**Finding the thickness of a film with (10-11) faces that gives LaAu2 (P6/mmm) a chosen mean nearest-neighbour distance**

This part searches for a value of the thickness of a film with (10-11) faces that brings the mean nearest-neighbour distance of LaAu2 (P6/mmm) to 2.815 Å. Results within 0.002 Å count as a match. The method is PBEsol, and the program is Quantum ESPRESSO. Runs are possible only at the following settings: 5.4, 8.1, 10.8 and 13.5 Å.

At 13.5 Å, the first run gives 2.852 Å.
A value above the target at the end of the range leaves only one direction open. The run with 10.8 Å comes next and gives 2.848 Å.
The direction of the last step was correct. It was just too small. A run further on, at 5.4 Å, gives 2.814 Å.
This value is close enough to 2.815 Å. No further runs are needed.